We want the density of ScAlO3 (R3c) to be 3.94 g/cm³, within 0.01 g/cm³, and vary the biaxial strain in the (0001) plane to get there. The calculations use PBEsol in VASP. Possible runs are restricted to the settings -1.5, 0, +1.5 and +3 %.

We start at -1.5 % and obtain 4.16 g/cm³. Current value: too high. Because stretching a crystal usually lowers its density, the search moves toward 0 %. Result: 4.08 g/cm³. Drawing a straight line through the last two points puts the target near +2.6 %. We run at +3 %, the closest setting, and get 3.94 g/cm³. That is close enough to the target 3.94 g/cm³, and the search ends after three runs.

The table below lists all runs described above, in the order in which they were made.

| strain (%) | density (g/cm³) |
|---|---|
| -1.5 | 4.16 |
| 0 | 4.08 |
| 3 | 3.94 |